Target mean nearest-neighbour distance for CsCaBr3 (cubic perovskite): a search over share of Br replaced by Cl

Using VASP 6.6.1 with PBE, the search determines the share of Br replaced by Cl at which the mean nearest-neighbour distance of CsCaBr3 (cubic perovskite) equals 2.981 Å, within a tolerance of 0.003 Å. Runs are possible only at the following settings: 0, 16.7, 66.7, 83.3 and 100 %.

The initial run is made at 16.7 % and returns 3.066 Å. This is too high, and a single run does not show which way the setting should move, so a second run follows at 0 %. It gives 3.124 Å. Reversing the direction of the previous step, which proved wrong, the run at 66.7 % yields 2.990 Å. Since the last change helped but fell short, the setting is pushed further to 83.3 %. The result there is 2.974 Å. Because the results for the neighbouring settings 66.7 % and 83.3 % bracket the target of 2.981 Å without either lying within the tolerance, no setting is selected. The nearer one is 83.3 %, which gives 2.974 Å. A straight line through both results meets the target at approximately 76 %.